Using AM05 in SIESTA, I searched for the pressure that gives TiNiGe (half-Heusler) a mean nearest-neighbour distance of 2.4048 Å, within 0.0030 Å. I could only run the calculations at 0, 3, 6 and 12 GPa.

At 0 GPa, the first result is 2.4181 Å.

The value so far is too high. Since pressure usually brings the atoms closer together, I moved to 3 GPa, which gave 2.4050 Å. That is close enough to 2.4048 Å: 3 GPa gives 2.4050 Å. I needed two runs.